Which of 13 crystals with the rutile structure has a maximum zone-centre phonon frequency without LO shift of 444 cm⁻¹, within 30 cm⁻¹? Calculations with PET-OMAD-S in UPET 0.3.1 are run for one candidate at a time.

Earlier calculations give the volume per atom of each candidate. The values are listed below.

| candidate | volume per atom (Å³) |
|---|---|
| SiO2 | 7.86 |
| SnO2 | 12.18 |
| CaBr2 | 32.67 |
| ZnF2 | 11.63 |
| OsO2 | 10.51 |
| SnBr2 | 35.35 |
| RhS2 | 17.08 |
| NbO2 | 11.67 |
| GeO2 | 9.42 |
| WO2 | 10.98 |
| BeH2 | 5.57 |
| VO2 | 9.50 |
| RuO2 | 10.29 |

In crystals with the rutile structure, the maximum zone-centre phonon frequency without LO shift and the volume per atom have mostly varied in opposite directions in earlier results. The search relies on this tendency when choosing candidates. The calculation begins with SiO2 and yields 911 cm⁻¹. This result is too high. A crystal with a larger volume per atom is taken next. This is RhS2, with a volume per atom of 17.08 Å³, and it gives 448 cm⁻¹. This crystal meets the target of 444 cm⁻¹ within the tolerance. Two runs were needed in total.